# Which of the crystals that contain oxygen has the volume per atom we want

Our task is to find, among 10 crystals that contain oxygen, a crystal with a volume per atom of 10.1 Å³, within 0.2 Å³. Each candidate gets its own PBE+D3 calculation in VASP.

Here is the mean atomic mass for all the candidates, known before we begin:

| candidate | structure | mean atomic mass (u) |
|---|---|---|
| BiClO | P4/nmm | 86.81 |
| MgO2 | Pa-3 | 18.77 |
| BPO4 | I-4 | 17.63 |
| BaTiO3 | P4mm | 46.64 |
| NaCrO2 | R-3m | 26.75 |
| CoO | WC type | 37.47 |
| FeO | rock salt | 35.92 |
| Nb2O5 | C2 | 37.97 |
| HfO2 | P2_1/c | 70.16 |
| CdO | rock salt | 64.20 |

We lean on a trend from earlier results. In crystals that contain oxygen, the ones with a higher mean atomic mass mostly show a larger volume per atom, and that tells us where to look.

1. We begin with CdO and get 13.5 Å³.
2. Too high. We move to a lower mean atomic mass and take Nb2O5, whose mean atomic mass is 37.97 u. It gives 11.4 Å³.
3. We take a linear estimate through the last two results: a mean atomic mass of about 21.73 u. The best match left is MgO2, at 18.77 u, which gives 9.6 Å³.
4. A straight line through the last two results aims at a mean atomic mass near 24.10 u. So we run NaCrO2, whose mean atomic mass of 26.75 u is the closest left, and get 10.2 Å³.

That is the one we want, so we stop the search after four runs.